The task is to find the biaxial strain in the (001) plane at which Ti2NbMo3 (Cmmm) has an in-plane stress of 2.950 GPa, within 0.600 GPa. I use PBEsol in VASP 6.6.1 for the calculations. Keep in mind that the calculations cover just -2.4, -1.2, +1.2 and +2.4 %. Values in between were not computed.

Starting at -1.2 %, I obtain -3.436 GPa. The value so far is too low. Since more stretching needs more tensile stress, I know which side to search on, and I try +1.2 % next. It gives 2.938 GPa. That is close enough to 2.950 GPa, and the search ends.